### Screening films with (100) faces that contain gold by surface energy

Calculations in LAMMPS with EAM give the surface energy of one candidate at a time. The search covers 11 films with (100) faces that contain gold. The target is 1.488 J/m², within 0.030 J/m².

Below is the mean nearest-neighbour distance of each candidate, taken from earlier calculations.

```
candidate      crystal structure    film  mean nearest-neighbour distance (Å)
TiAu4(100)                  I4/m   6.5 Å                                2.747
Au5Pt(100)                  C2/m   7.1 Å                                2.791
Cu5Au2(100)                 C2/m  13.1 Å                                2.524
Ag5Au4(100)               I4/mmm   8.6 Å                                2.779
CuAu2Pt3(100)               C2/m   4.2 Å                                2.589
Au(100)                   I4/mmm   8.5 Å                                2.710
AgAu5(100)                  C2/m   7.2 Å                                2.808
Ag8Au(100)                I4/mmm  17.2 Å                                2.839
Zr4CoAu(100)                I422   6.7 Å                                2.761
CuAu(100)                   Pmmn   8.4 Å                                2.565
AgAu2Pt3(100)                 C2   4.6 Å                                2.632
```

Among films with (100) faces that contain gold, a larger mean nearest-neighbour distance mostly goes with a lower surface energy. Earlier results show this. We use it to pick the next candidate. The first candidate is Zr4CoAu(100). Its surface energy comes out at 1.328 J/m². The value is below the target. Next is Au(100), with a smaller mean nearest-neighbour distance of 2.710 Å. It gives 1.481 J/m². Close enough. This is the crystal with a result near 1.488 J/m², and no more candidates are needed.